This section searches for the biaxial strain in the (010) plane that brings the volume per atom of WAs2 (C2/m) to 17.76 Å³, to within 0.05 Å³, using PET-OMat-S calculations in UPET 0.3.1. Only the settings -1.2, 0, +1.2 and +2.4 % are available for runs.

A first run is made at -1.2 %. It gives 17.15 Å³. It is known that stretching a crystal usually gives it more volume. As the value obtained so far is too low, the search moves to +1.2 %, and the result there is 17.61 Å³.

A linear estimate from the last two results places the target near +2.0 %, so the next run is at +2.4 %, the closest setting. It gives 17.86 Å³. Between +1.2 % and +2.4 %, two neighbouring settings, the result passes the target of 17.76 Å³, yet neither run lands within the tolerance. The best available setting is +2.4 %, which gives 17.86 Å³. Joining the two results with a straight line suggests about +1.9 %.